The question is which of 10 crystals of space group R3m has a Debye temperature of 344.84 K, within 8.00 K. The Debye temperature is calculated for one candidate at a time with PBE in VASP 6.6.1. For reference, mean nearest-neighbour distance is listed below for all candidates, taken from calculations made earlier.

\begin{tabular}{lr}
\hline
candidate & mean nearest-neighbour distance (Å) \\
\hline
ZnGeAs2 & 2.46 \\
Na3LiBrCl3 & 2.55 \\
Cd2TeSe & 2.73 \\
ZnCd3Te3Se & 2.72 \\
LaScSb2O6 & 2.05 \\
Al5As2PN2 & 2.14 \\
Al5AsP4 & 2.39 \\
NbCu3SeS3 & 2.35 \\
Zn2Cd2Te3Se & 2.65 \\
TaMoN & 2.16 \\
\hline
\end{tabular}

Previous calculations on crystals of space group R3m mostly show a lower Debye temperature for those with a larger mean nearest-neighbour distance. The search was guided accordingly. First, Al5As2PN2 is tried, giving 370.14 K. Too high a value is found, so the search moves to a larger mean nearest-neighbour distance. For TaMoN, with 2.16 Å, 346.35 K is obtained. This crystal is therefore the one that was sought, and the search ends after two runs.